Which of 11 films that contain tellurium has an ionisation energy of 5.92 eV, within 0.04 eV? The ionisation energy was calculated for one candidate at a time with HSE06@PBE in GPAW. Structural relaxation was carried out beforehand with r2SCAN, and the resulting structures were used without further change. Values of the band gap from earlier calculations are available for all candidates and are shown in the table.

```json
[
  {"candidate": "AgInTe2(110)", "crystal structure": "I-42d", "film": "4.5 Å", "band gap (eV)": 2.4},
  {"candidate": "MgCdTe2(11-20)", "crystal structure": "R3m", "film": "4.6 Å", "band gap (eV)": 3.1},
  {"candidate": "Mg3ZnCd2Te6(010)", "crystal structure": "Cm", "film": "13.6 Å", "band gap (eV)": 2.5},
  {"candidate": "GaTlTe2(100)", "crystal structure": "I4/mcm", "film": "4.2 Å", "band gap (eV)": 1.3},
  {"candidate": "BaTeS2(100)", "crystal structure": "P-42_1m", "film": "7.2 Å", "band gap (eV)": 2.3},
  {"candidate": "Mg2Zn4Te3S3(010)", "crystal structure": "Cm", "film": "18.5 Å", "band gap (eV)": 2.2},
  {"candidate": "GeTe(11-20)", "crystal structure": "R3m", "film": "10.4 Å", "band gap (eV)": 1.0},
  {"candidate": "Zn2BeTeS2(010)", "crystal structure": "Imm2", "film": "7.8 Å", "band gap (eV)": 2.4},
  {"candidate": "Zn3Te2Se(11-20)", "crystal structure": "P3m1", "film": "4.3 Å", "band gap (eV)": 3.3},
  {"candidate": "Ge2SnTe2Se(11-20)", "crystal structure": "P3m1", "film": "8.4 Å", "band gap (eV)": 1.1},
  {"candidate": "Pb4TeSe2S(001)", "crystal structure": "C2/m", "film": "14.2 Å", "band gap (eV)": 1.6}
]
```

Within films that contain tellurium, the band gap and the ionisation energy have mostly risen together in earlier results, those with a larger band gap having a higher ionisation energy. The next candidate is chosen accordingly.

The first candidate is Mg2Zn4Te3S3(010), whose ionisation energy comes out as 5.76 eV. As the result falls short of the target, the search moves to a larger band gap. The next candidate, Mg3ZnCd2Te6(010) (2.5 eV), yields 5.93 eV. The result falls within the tolerance, so this crystal is the one that was looked for, and the search ends after two runs.